### Search among crystals that contain selenium for a given minimum direct gap

Which of 13 crystals that contain selenium has a minimum direct gap of 1.1 eV, within 0.1 eV? This was determined by calculating the minimum direct gap of one candidate at a time in CP2K 2026.2 with PBE+D3. Geometries were taken from a previous relaxation with PBEsol. The mean atomic mass is already known for every candidate and is listed below.

| candidate | mean atomic mass (u) |
|---|---|
| ZnHgSeS (R3m) | 94.3 |
| Mg2Zn2Te3Se (Pm) | 80.1 |
| Zn2SeS (P3m1) | 60.4 |
| NaLiGa2Se4 (C222_1) | 60.7 |
| Ga2Se3 (P6_122) | 75.3 |
| Zn2SeS (R3m) | 60.4 |
| NaLiIn2Se4 (C222_1) | 71.9 |
| Cd2TeSe (R3m) | 107.8 |
| NaLiAl2Se4 (C222_1) | 50.0 |
| Zn2Cd4Se3S3 (P3m1) | 76.1 |
| Zn2SeS (P-4m2) | 60.4 |
| Zn2Cd2TeSe3 (Cm) | 90.0 |
| SnSe2 (Fd-3m) | 92.2 |

Previous results on crystals that contain selenium were used as a guide. For these, a higher mean atomic mass has mostly been accompanied by a smaller minimum direct gap.

1. Starting with Zn2Cd4Se3S3, a value of 0.7 eV is found.
2. As the result is below the target, NaLiIn2Se4 was chosen next for its lower mean atomic mass (71.9 u). This gives 1.5 eV.
3. From a straight line through the two most recent results, a mean atomic mass of about 74.0 u is expected to meet the target. Ga2Se3, with 75.3 u, is nearest among those left and yields 1.1 eV.

With the target of 1.1 eV matched within tolerance, the search ends at this crystal after three runs.